Which of 11 crystals that contain indium has a band gap of 4.38 eV, within 0.10 eV? The band gap is calculated with PBE0@PBE in GPAW 26.7.0, one candidate at a time. All crystal structures had first been relaxed with PBE.

The mean atomic mass of each candidate is already known:

```
candidate     structure  mean atomic mass (u)
Mg2AlGaIn2O8         Pm                 35.92
GaInSnO5           P2/m                 47.91
Mg2In2O5           C2/m                 39.80
InAlN2              R3m                 42.45
AlInAs2           P-4m2                 72.91
LaIn2N3           P-3m1                 68.43
AlGaInAs3            Cm                 72.72
InTlBrCl           P4mm                108.64
In2Tl2IBr2Cl       P4mm                120.07
Sr2InSbN4          C2/m                 58.48
Cs2NaInF6         Fm-3m                 51.76
```

Earlier results for crystals that contain indium show that those with a higher mean atomic mass mostly have a smaller band gap. This guides the choice here. Calculated first, In2Tl2IBr2Cl has a band gap of 2.77 eV. Too low, so next is InTlBrCl, with its lower mean atomic mass (108.64 u). It comes out at 3.02 eV. A linear estimate gives a mean atomic mass of about 46.46 u. The closest remaining candidate is GaInSnO5, at 47.91 u, with 3.62 eV. Below the target. A lower mean atomic mass is tried with Mg2AlGaIn2O8 (35.92 u), which gives 4.42 eV. This is the crystal the search was for, and no further candidate is checked.